This search aims to find the pressure at which NbNO (I4_1md) attains a band gap of 1.843 eV, to within 0.007 eV, using G0W0@PBEsol calculations in VASP. The calculations start from structures that had already been relaxed with PBE. Only the settings 0, 4, 8 and 16 GPa were available for the calculations, and any answer must be drawn from them.

We begin at 0 GPa, which yields 1.892 eV.

With the first run at a limit of the range and its value too high, the search could move in one direction only. It turned next to 4 GPa, and the result was 1.859 eV.

The direction was right, the distance not yet sufficient, so the next run at 8 GPa gives 1.822 eV.

Although the results for the adjacent settings 4 GPa and 8 GPa enclose the target of 1.843 eV, both lie outside the tolerance, so the search found no suitable setting. The closest is 4 GPa, with 1.859 eV, and a straight-line estimate puts the crossing at about 5.7 GPa.

The table below lists every run described above, in the order in which it was made.

| pressure (GPa) | band gap (eV) |
|---|---|
| 0 | 1.892 |
| 4 | 1.859 |
| 8 | 1.822 |